At which biaxial strain in the (001) plane does Al5Cu3 (Pm) reach a mean nearest-neighbour distance of 2.606 Å, within 0.002 Å? PBE calculations in GPAW 26.7.0 answer this. Runs are possible only at -3.6, -2.4, -1.2 and 0 %.

The first run, at 0 %, gives 2.633 Å. Because stretching a crystal usually moves its atoms apart, a value that is too high calls for -1.2 %. Result: 2.621 Å. The last two runs, joined by a straight line, point to about -2.7 %. At -2.4 %, the closest available, the result is 2.606 Å. This is within the tolerance of the target, so the search ends.

The table lists every run above in order of execution.

| strain (%) | mean nearest-neighbour distance (Å) |
|---|---|
| 0 | 2.633 |
| -1.2 | 2.621 |
| -2.4 | 2.606 |